The task: find the biaxial strain in the (010) plane at which MnFe2CoNi8 (Pmm2) has a density of 8.743 g/cm³, within 0.009 g/cm³. We calculate with PET-OMat-S in UPET. We treat the settings as a discrete list: -0.8, 0, +0.8 and +1.6 %. A run at any value outside this list is not possible.

A first calculation at 0 % gives 8.669 g/cm³. So far the result is too low. We know that stretching a crystal usually lowers its density. This points us to -0.8 %, and the run there gives 8.738 g/cm³. This result meets the target within the tolerance, and the search ends.